We now ask which of 13 crystals of two elements has a quasiparticle mass enhancement of 1.03, within 0.04. The quasiparticle mass enhancement is calculated with PBEsol+DMFT in w2dynamics, one candidate at a time. The crystal structures were not relaxed with the same method. That step had already been done with PBEsol. The calculations assume a paramagnet at 600 K.

The following table gives the maximum lasting d-shell moment for each candidate, as obtained in earlier calculations.

| candidate | structure | max. lasting moment of a d shell (μB) |
|---|---|---|
| TiCo | CsCl type | 0.428 |
| PdSe2 | Pa-3 | 0.079 |
| MnCo | P4/mmm | 1.011 |
| Al3Pd5 | Cmmm | 0.015 |
| AlFe | CsCl type | 0.573 |
| Co3Ni2 | P-3m1 | 0.749 |
| Fe5Co | P-62m | 0.395 |
| TiAg3 | P6_3/mmc | 0.878 |
| Co3Cu5 | P2/m | 1.054 |
| Cr5Ni | Cmmm | 0.571 |
| Co7Ni | Fm-3m | 0.732 |
| ZrTi | P-6m2 | 0.156 |
| VO2 | rutile | 0.614 |

In earlier results for crystals of two elements, crystals whose maximum lasting d-shell moment is larger mostly have a quasiparticle mass enhancement that is larger. This gives us a reasonable order in which to try the candidates.

We begin with AlFe, which gives 1.71. The result is above the target. We therefore choose a candidate with a smaller maximum lasting d-shell moment, namely ZrTi at 0.156 μB, and obtain 1.12. A linear estimate gives a maximum lasting d-shell moment of about 0.092 μB. Among the remaining candidates, PdSe2 comes closest at 0.079 μB. It gives 1.09. That lies above the target, so we look for a smaller maximum lasting d-shell moment. The choice is Al3Pd5, whose maximum lasting d-shell moment is 0.015 μB, and the result is 1.02. That matches the target of 1.03, so this is the crystal we wanted, and the search is complete after four runs.